At which thickness of a film with (001) faces does MgF2 (rutile) have an electron affinity of 1.77 eV, to within 0.01 eV? Calculations with PBEsol in GPAW 26.7.0 are used to answer this. At present, the calculations can be carried out at 4.6, 7.6, 10.7 and 13.7 Å only.

A first run at 13.7 Å comes out at 1.72 eV. Too low at the extreme setting means the remaining settings are all on one side. The next run uses 10.7 Å and returns 1.73 eV. Since the value moved the right way but fell short, 4.6 Å is tried next, with a result of 1.84 eV. The target lies between the results at 4.6 Å and 10.7 Å, so the next run is at 7.6 Å, in between. It gives 1.76 eV. With this result inside the tolerance, no further runs are needed.